The aim was to find the pressure at which the net spin moment per atom of Fe2NiRu (P4/mmm) reached 1.14 μB, within 0.02 μB. This was answered with LDA calculations in VASP. The structures used here came from an earlier relaxation with PBE. The set of settings was fixed in advance at 0, 5, 10, 15 and 20 GPa, so runs could be made at these values only.

At 0 GPa, the first run gave 1.46 μB.

With the first run already at the end of the available settings and its result too high, only one side was left to search. The run at 5 GPa followed and gave 1.24 μB.

The direction was right but the step too short. The next run, at 10 GPa, gave 1.18 μB.

From the last two runs, a linear estimate pointed to about 13.3 GPa. At 15 GPa, the nearest setting available, the result was 1.13 μB.

The value lay within the tolerance, which ended the search.